Problem: find the biaxial strain in the (010) plane for which the density of TaCu (C2/m) equals 13.14 g/cm³ within a tolerance of 0.02 g/cm³. Calculations use MACE-MPA-0 in MACE. Consider only -1, 0, +1 and +2 %, since runs at any other setting are not possible here.

Start with 0 %. The result is 13.24 g/cm³. With the value too high, the next setting is chosen on the side indicated by the fact that stretching a crystal usually lowers its density. This is +1 %, and the result is 13.13 g/cm³. This lies within the tolerance, and the search ends.